## Search among crystals that contain arsenic for a crystal with the wanted minimum direct gap

We search 8 crystals that contain arsenic for a minimum direct gap of 4.2 eV, within 0.1 eV, running LDA in Quantum ESPRESSO on a single candidate at each step. A relaxation with PBE precedes these calculations and supplies the crystal structures.

We already know the mean atomic mass of each candidate. The values follow.

| candidate | structure | mean atomic mass (u) |
|---|---|---|
| Ga5As2P3 | R3m | 59.1 |
| AlInAsP | P3m1 | 61.9 |
| Al4AsP3 | Amm2 | 34.5 |
| Al4As3PO16 | I-4 | 25.8 |
| LiBeAs | P4/nmm | 30.3 |
| Al3As2P | I-4m2 | 43.6 |
| Al4SbAs3 | P-43m | 56.8 |
| AlIn2AsP2 | P3m1 | 65.6 |

For crystals that contain arsenic, earlier results indicate that the mean atomic mass and the minimum direct gap mostly move in opposite directions. The search therefore picks candidates by their mean atomic mass.

The first candidate is LiBeAs, with a minimum direct gap of 1.3 eV. To bring the result up toward the target, we choose a lower mean atomic mass: Al4As3PO16 with 25.8 u, giving 4.3 eV. The search therefore ends with this crystal as the one sought.